**Target net spin moment per atom of ZnCrFeHg (P4mm): search over pressure**

Runs with PBEsol in VASP 6.6.1 determine at which pressure the net spin moment per atom of ZnCrFeHg (P4mm) comes to 1.333 μB, within 0.005 μB. Calculations can be run at 0, 2, 4, 6 and 8 GPa only.

A first run at 0 GPa yields 1.387 μB. Because the first run, at the end of the range, already came out too high, the search moves to the remaining side and continues with 2 GPa: 1.368 μB.

A linear estimate through the last two results gives about 5.7 GPa. Nearest available is 6 GPa: 1.318 μB. Taking the last two runs as a straight line, the target falls at about 4.8 GPa. The closest setting available, 4 GPa, yields 1.343 μB. The search ends without a match. The results for 4 GPa and 6 GPa, which are neighbours, bracket 1.333 μB, yet both fall outside the tolerance. The closest is 4 GPa at 1.343 μB, and linear interpolation puts the target near 4.8 GPa.